Task: find which of 14 crystals of space group P2/m has an effective hole mass of 2.5 mₑ, within 0.1 mₑ. Effective hole mass calculated one candidate at a time with PBE in VASP. Candidates with their band gap, as calculated before:

```
candidate,band gap (eV)
VZn4AlO8,0.62
Si3SnO8,2.72
Zn4SiSnO8,1.53
Sc2AlGaN4,1.12
LaSc2AlN4,0.37
Zr3GeO8,2.25
ZnHgPb6S8,1.04
HfGe3O8,1.29
Mg7ZnO8,3.61
YScAlGaN4,0.73
ZrSi2GeO8,1.44
Mg4HfSnO8,3.35
InAg7O4,0.40
Mg2ZnGeO4,1.61
```

For crystals of space group P2/m, earlier results give a trend: where the band gap is larger, the effective hole mass is mostly larger. The choice of candidates follows this. Zn4SiSnO8 first. Result 1.3 mₑ. Below target, so larger band gap next: Mg4HfSnO8, band gap 3.35 eV, gives 2.1 mₑ. This is too low, so the next candidate has a larger band gap: Mg7ZnO8, with 3.61 eV. It gives 2.5 mₑ. This is the crystal sought. Search closed.